We search 13 crystals that contain oxygen for a crystal whose density is 4.72 g/cm³ to within 0.10 g/cm³. Each candidate is calculated separately with HSE06, using VASP.

The mean atomic mass of each candidate is already known and is listed below.

```
candidate	structure	mean atomic mass (u)
LaLuAl2O6	P4/mmm	46.4
Ba2ZrTiO6	Cmcm	51.0
BaZrO3	cubic perovskite	55.3
LiNbO3	R3c	29.6
ZrSnO4	Pmm2	45.7
AlAgO2	I-42d	41.7
CaSiO3	cubic perovskite	23.2
Ca2MgO3	P-3m1	25.4
LaVO4	I4_1/amd	42.3
MgZnO2	P4/nmm	30.4
ZrTeO	P4/nmm	78.3
BaBiO3	C2/m	78.9
SrGe2PbO6	Fm-3m	53.6
```

We can use a trend from earlier results for crystals that contain oxygen: those with a higher mean atomic mass mostly show a higher density.

1. The first candidate is MgZnO2, and its density comes out as 5.28 g/cm³.
2. Since the result is above the target, the next candidate should have a lower mean atomic mass. We choose CaSiO3 (23.2 u), which gives 4.24 g/cm³.
3. We next take Ca2MgO3, whose mean atomic mass of 25.4 u is closest to the linear estimate of 26.5 u from the last two results. It gives 3.42 g/cm³.
4. Contrary to the rule of thumb, Ca2MgO3 takes us away from the target. More than the mean atomic mass is at play, so the search continues. Since the result is below the target, the next candidate should have a higher mean atomic mass. We choose LiNbO3 (29.6 u), which gives 4.67 g/cm³.

This matches the target of 4.72 g/cm³ within the tolerance, so this crystal is the one we were looking for, found after four runs.